Target: a volume per atom of 8.02 Å³, within 0.60 Å³. Candidates: 9 crystals of space group F-43m. I calculate them one by one with PBE, in VASP. Each candidate with its known mean atomic mass:

\begin{tabular}{lr}
\hline
candidate & mean atomic mass (u) \\
\hline
BaGeP4 & 55.6 \\
Ba2TiO4 & 55.2 \\
B5N & 11.3 \\
TiH5 & 8.8 \\
WB4C & 39.8 \\
BeSe5 & 67.3 \\
AlBiO4 & 50.0 \\
KBaLaWO6 & 59.5 \\
AlAs4 & 65.3 \\
\hline
\end{tabular}

For crystals of space group F-43m, I know from earlier results that the volume per atom is mostly larger when the mean atomic mass is higher. I pick candidates accordingly.

I begin with AlAs4 and get a volume per atom of 23.61 Å³.

Too high. Moving to a lower mean atomic mass, the next choice is B5N (11.3 u), which yields 6.47 Å³.

Below target. The next choice is WB4C, with a higher mean atomic mass of 39.8 u, giving 7.66 Å³.

This is the crystal I was looking for.